This entry seeks a crystal with a minimum direct gap of 1.17 eV, within 0.09 eV, among 10 crystals that contain tin. Each candidate is calculated in turn with r2SCAN+rVV10, using the unnamed plane-wave code.

The following table gives, for each candidate, the volume per atom as found in earlier calculations.

| candidate | structure | volume per atom (Å³) |
|---|---|---|
| SrCaSn2O6 | I-42m | 12.769 |
| SnS2 | CdI2 type | 23.080 |
| SnH22C16Br6N2F2 | P-1 | 12.150 |
| Hf3SnPb2O9 | P-3m1 | 13.977 |
| Si3SnO8 | P3m1 | 19.262 |
| SnPb2Se3 | P-3m1 | 28.237 |
| ZrSnSe4 | P-3m1 | 25.975 |
| Ca2SnO4 | Pbam | 12.895 |
| MgSnS2 | P4/nmm | 25.966 |
| MgSn3O4 | Cm | 15.854 |

Among crystals that contain tin, a larger volume per atom has mostly gone with a smaller minimum direct gap in earlier results, and the choice is guided by this.

Starting with Si3SnO8, one obtains 3.85 eV. The value lies above the target, so SnPb2Se3, whose volume per atom of 28.237 Å³ is larger, is calculated next, giving 0.17 eV. Linear estimation from the last two results points to a volume per atom near 25.798 Å³. MgSnS2, whose volume per atom is 25.966 Å³, is the closest left, and it gives 1.20 eV. As the value meets the target of 1.17 eV within the tolerance, the search ends with this crystal.